We search 11 crystals that contain osmium for a density of 4.408 g/cm³, within 0.500 g/cm³, calculating one candidate after another with PBE as implemented in the unnamed plane-wave code.

Below we list the mean atomic mass, which is already available for all candidates.

```
candidate            mean atomic mass (u)
YTl2OsC6N6 (Fm-3m)                   52.8
CuOs (Cm)                           126.9
Be3OsC2 (P6/mmm)                     40.2
Os2SiC2 (P6mm)                       86.5
OsCl (CsCl type)                    112.8
OsTe (I4mm)                         158.9
Ba3PdOs (P6_3/mmc)                  141.7
Al3Os (Cu3Au type)                   67.8
K2Os (antifluorite)                  89.5
Os2Ge (P6/mmm)                      151.0
Cu5Rh8RuOs2 (P1)                    101.4
```

Looking at earlier results for crystals that contain osmium, a higher mean atomic mass usually comes with a higher density. The search makes use of this.

First up is Cu5Rh8RuOs2, which gives 12.459 g/cm³. With the result above the target, we try Be3OsC2, whose mean atomic mass of 40.2 u is lower. Its result is 4.247 g/cm³. This crystal fits the target of 4.408 g/cm³, which ends the search.